### The ionisation energy of films that contain aluminium and the search for a match

Which of 9 films that contain aluminium comes to an ionisation energy of 5.971 eV, within 0.040 eV, is found by calculating the candidates one after another with r2SCAN in the unnamed code.

Here is the band gap for each candidate, as found in earlier calculations.

```
candidate          crystal structure    film  band gap (eV)
Al3Ga3Sb2As4(010)                 Cm  18.8 Å          0.860
Al2SbP(11-20)                   P3m1  18.4 Å          1.012
AlInP2(11-20)                    R3m   6.0 Å          0.944
Al2PN(11-20)                    P3m1   7.0 Å          1.969
AlGaInAs3(10-10)              P6_3mc   7.1 Å          1.266
Al2GaAsP2(010)                  Imm2   3.9 Å          2.376
Al4SbAsP2(11-20)                 R3m   6.1 Å          0.356
Al2In2PN3(010)                    Cm   5.3 Å          1.087
AlAgHg2S4(100)                 I-42m   5.8 Å          2.378
```

Earlier results for films that contain aluminium show that those with a larger band gap mostly have a higher ionisation energy as well. This trend guides the choice among the candidates. The calculation for Al2SbP(11-20), the first candidate, gives 4.836 eV. To bring the value up toward the target, we take Al2GaAsP2(010), with a larger band gap of 2.376 eV. Its result is 5.875 eV. Since the value falls short, the search moves to AlAgHg2S4(100), whose band gap of 2.378 eV is larger. It gives 6.565 eV. No crystal turns up at the end of this search. What the calculations have shown, combined with the rule used to pick candidates, is that the right band gap should fall between 2.376 eV and 2.378 eV. None of the candidates still untested has a value in that interval. Among the three runs carried out, Al2GaAsP2(010) came nearest, at 5.875 eV.